The aim is to find the biaxial strain in the (0001) plane at which the band gap of AlGaIn2O6 (P-6m2) reaches 2.728 eV, within 0.007 eV. This is determined by calculations with LAK in VASP. The crystal structures were relaxed beforehand with PBEsol, a different method from the one used for these values. Calculations can be carried out only at the following settings: -0.5, 0, +0.5 and +1 %.

A first calculation at 0 % gives a value of 2.770 eV.

The result exceeds the target, but one run does not indicate the direction of change. A second run at +1 % gives 2.679 eV.

A linear estimate from the last two runs places the target near +0.46 %. The closest available setting is +0.5 %, which gives 2.724 eV.

As this is within the tolerance of the target value, no further runs were made. The search required three runs.